For AlAgS2 (P3m1), we look for the share of Al replaced by Ga at which the band gap equals 1.23 eV within a tolerance of 0.05 eV. The answer is found by running r2SCAN calculations in the unnamed code at several settings. Runs can be carried out at 0, 33.3, 66.7 and 100 % and at no other settings.

The search begins at 33.3 %, where the result is 1.89 eV.

The result is too high, but one run cannot show which way the setting should change, so the next calculation is done at 66.7 %. It gives 1.47 eV.

A linear estimate from the last two runs places the target near 86 %, so the next run is made at the nearest available setting, 100 %. It yields 1.23 eV.

That result lies close enough to the target of 1.23 eV, and no further runs were needed.